At which biaxial strain in the plane normal to [111] does CdTe (rock salt) attain a volume per atom of 28.2 Å³ within 0.1 Å³? I address this question with PBEsol in the unnamed code. Calculations were feasible at -1.78, -0.86, 0 and +4.83 % and at no other setting.

The initial run at −1.78 % gives a value of 26.6 Å³. At this point my result was too low. It is known that stretching a crystal usually gives it more volume, so the next setting I chose was −0.86 %, and it yielded 26.8 Å³. A straight line through the last two runs reaches the target at about +5.58 %. The nearest available setting is +4.83 %, which gives 28.2 Å³. This is close enough to 28.2 Å³ to meet the tolerance, and I stopped there.